## Screening crystals that contain zinc for a chosen formation energy

We now ask which of 11 crystals that contain zinc has a formation energy of -1.4589 eV/atom, within 0.0600 eV/atom, calculating the formation energy for one candidate at a time with PBEsol in VASP. The following table summarises the volume per atom for all candidates, as obtained in earlier calculations.

| candidate | structure | volume per atom (Å³) |
|---|---|---|
| MgZn2Hg2Te3S2 | Pm | 27.80 |
| Zn4CdTe5 | I-4m2 | 29.13 |
| Ca3ZnO4 | Pm-3m | 12.71 |
| MgZnSn2O4 | P3m1 | 15.07 |
| Zn2SnPb2S5 | R3m | 21.15 |
| MnZnCd2Te4 | Cm | 31.54 |
| ZnCdO2 | P4/nmm | 14.34 |
| ZnPb4 | Ccce | 28.01 |
| LaZn3Si2 | P6/mmm | 17.67 |
| SrZnSbF | P4/nmm | 21.28 |
| ZnCd2Hg3Te3Se3 | Cm | 30.39 |

Among crystals that contain zinc, a larger volume per atom has mostly gone together with a higher formation energy in earlier results. We use this trend to decide which candidate to try next.

Beginning with ZnPb4, we find a formation energy of 0.0886 eV/atom. Since the result is too high, MgZnSn2O4 comes next. Its volume per atom of 15.07 Å³ is smaller. The calculation gives -1.4666 eV/atom. Since this is within the tolerance of the target, this crystal is the one we were looking for.